**Finding the strain along [100] under uniaxial stress that gives Ba2Fe4P3Br3 (Amm2) a target transverse strain**

To find the strain along [100] under uniaxial stress at which Ba2Fe4P3Br3 (Amm2) has a transverse strain of 1.200 % (within 0.100 %), I ran a series of PBEsol calculations in VASP. Runs are possible at -3, -1.5, +1.5 and +3 % and at no other settings.

At +1.5 %, the calculation gives −0.576 %.

At this point the result is too low. It is known that a crystal that is stretched in one direction usually shrinks across it, so the search moves to −1.5 %. This gives 0.557 %.

Linearly, the target would be reached at about −3.2 %. The nearest setting available is −3 %, and it yields 1.153 %.

The result is within the tolerance, which ends the search after three runs.